The task is to find which of 13 films with (11-20) faces has a surface energy of 2.89 J/m², within 0.10 J/m². For this, the surface energy of one candidate after another is calculated with LDA, using VASP 6.6.1. Before the search is started, the known values of mean nearest-neighbour distance for the candidates are listed, taken from earlier calculations.

```
candidate	crystal structure	film	mean nearest-neighbour distance (Å)
BiSb(11-20)	R3m	4.4 Å	2.945
Sc2InN3(11-20)	P3m1	5.2 Å	2.023
SbAs(11-20)	R3m	4.0 Å	2.679
AuPd(11-20)	R-3m	5.6 Å	2.700
MgAl2(11-20)	P-3m1	7.4 Å	2.786
HfNbCN(11-20)	R3m	4.7 Å	2.139
Li5Br2Cl3(11-20)	R-3m	7.2 Å	2.367
Zn5TeSe4(11-20)	R3m	8.0 Å	2.392
MoN(11-20)	P6_3/mmc	7.1 Å	2.078
Al5AsP4(11-20)	R3m	3.9 Å	2.294
ScAlO3(11-20)	R-3	7.5 Å	1.874
LuCoTeSe(11-20)	P3m1	5.6 Å	2.443
BN(11-20)	wurtzite	6.4 Å	1.481
```

Earlier results for films with (11-20) faces show that those with a larger mean nearest-neighbour distance mostly have a lower surface energy. This is used to guide the choice of the next candidate.

1. The search is started with AuPd(11-20). Its surface energy comes out as 1.85 J/m².
2. This result is too low, so a crystal with a smaller mean nearest-neighbour distance is chosen next: Al5AsP4(11-20), whose mean nearest-neighbour distance is 2.294 Å. It gives 0.85 J/m².
3. For Al5AsP4(11-20), the result moved away from the target rather than towards it. It can be seen that mean nearest-neighbour distance is not the only thing that matters. The search is therefore carried on. A smaller mean nearest-neighbour distance should bring the value up, so BN(11-20) is chosen, with 1.481 Å. Its result is 2.87 J/m².

Since the result is close enough to the target, 2.89 J/m², this crystal is taken as the answer.